Searching films with (100) faces for a given work function

Among 10 films with (100) faces, we seek a work function of 4.443 eV, within 0.050 eV. Each trial is one PBE calculation in VASP 6.6.1. Start from mean nearest-neighbour distance, known for each candidate from earlier calculations.

```
candidate,crystal structure,film,mean nearest-neighbour distance (Å)
LaAlNiSb(100),Pmn2_1,4.2 Å,2.52
ScTaRu2Si2(100),Pmn2_1,8.0 Å,2.48
NaMnP(100),P4/nmm,5.6 Å,2.51
TiAl3(100),I4/mmm,5.8 Å,2.72
BaNiCuAs2(100),I-4m2,6.3 Å,2.55
Li5Al9Pb6(100),–,"10 Å, Pb at the surface",2.77
LaCu2Sn2(100),P4/nmm,4.5 Å,2.73
Ni3Pd2(100),C2/m,3.7 Å,2.50
TiNbO4(100),Cmmm,10.0 Å,1.93
CoMoSi(100),Pnma,9.1 Å,2.35
```

Earlier results for films with (100) faces show that a larger mean nearest-neighbour distance mostly goes with a smaller work function. This guides the choice. First, CoMoSi(100). Its work function comes out as 4.783 eV. To bring the value down, we choose a larger mean nearest-neighbour distance. Ni3Pd2(100) has 2.50 Å and gives 4.853 eV. Against the rule of thumb, Ni3Pd2(100) lands further from the target. Clearly mean nearest-neighbour distance alone does not decide, and we continue. Since the value is too high, TiAl3(100) follows, its mean nearest-neighbour distance being larger at 2.72 Å. It yields 4.420 eV. This crystal meets the tolerance and ends the search.